### A crystal with the target ionisation energy among single layers

The aim of this search is an ionisation energy of 6.808 eV within 0.100 eV among 12 single layers. The ionisation energy of each candidate was calculated individually with PBEsol in VASP. The table below gives the band gap of every candidate, taken from earlier calculations.

| candidate | band gap (eV) |
|---|---|
| Hf2SnSe6 | 0.379 |
| InClO | 2.739 |
| BiAsN2F2 | 2.395 |
| ZrIN | 0.687 |
| NbS2Cl2 | 1.635 |
| Ge4SeS3 | 1.132 |
| BiSb3TeSe5 | 0.529 |
| MgCdICl3 | 3.248 |
| LiIO4 | 2.548 |
| Al4Se3S | 1.962 |
| MgMnBr4 | 1.600 |
| SbAsI6 | 2.049 |

I picked the next candidate using a trend seen in earlier results for single layers, where those with a larger band gap mostly also have a higher ionisation energy.

Starting with Ge4SeS3, I obtain 4.504 eV.

The value is below the target. Moving to a larger band gap, I calculated MgCdICl3, whose band gap is 3.248 eV, and found 6.837 eV.

With this result, the crystal meets the target value 6.808 eV, and no further candidates were needed.